Searching crystals that contain silver for a target density

Out of 10 crystals that contain silver, we want one whose density comes to 6.5 g/cm³, with a tolerance of 0.2 g/cm³. The density is computed with PBEsol in the unnamed plane-wave code, one candidate after another. For every candidate, the mean atomic mass is known beforehand and listed here.

<table>
<tr><th>candidate</th><th>structure</th><th>mean atomic mass (u)</th></tr>
<tr><td>Al2CuAgTe4</td><td>I-42m</td><td>92.0</td></tr>
<tr><td>AgPd2Sn</td><td>P4/mmm</td><td>109.9</td></tr>
<tr><td>CoCuAg4Sn2</td><td>Pm</td><td>98.9</td></tr>
<tr><td>Sr2Mg3InAg2</td><td>I4mm</td><td>72.3</td></tr>
<tr><td>NaAg2</td><td>cubic Laves</td><td>79.6</td></tr>
<tr><td>InAg3</td><td>I4/mmm</td><td>109.6</td></tr>
<tr><td>AlAgTe2</td><td>Pm</td><td>97.5</td></tr>
<tr><td>Ni3AgN</td><td>Pm-3m</td><td>59.6</td></tr>
<tr><td>KAg2Cl3</td><td>Immm</td><td>60.2</td></tr>
<tr><td>Ag2BC2</td><td>I4/mmm</td><td>50.1</td></tr>
</table>

For crystals that contain silver, earlier results suggest that the mean atomic mass and the density rise together: a higher mean atomic mass mostly means a higher density. The choice of candidate follows this rule.

1. We start with Sr2Mg3InAg2, which gives 4.8 g/cm³.
2. To bring the result up, we choose NaAg2, whose mean atomic mass of 79.6 u is higher. Its result is 6.6 g/cm³.

With this result, the crystal we were after has been found.